The question is at which strain along [100] under uniaxial stress the transverse strain of TiAl4Ag2Mo (P4/mmm) reaches -0.157 %, within 0.030 %. I answered it with PET-OMat-S calculations in UPET. We can only run at -1, -0.5, +0.5 and +1 %, which means the closest match among those is the best we can report.

I started at +1 % and got -0.319 %. The current value is too low, and a crystal that is stretched in one direction usually shrinks across it. That makes +0.5 % the sensible next step. It gave -0.158 %. That's within the tolerance, so the search is done.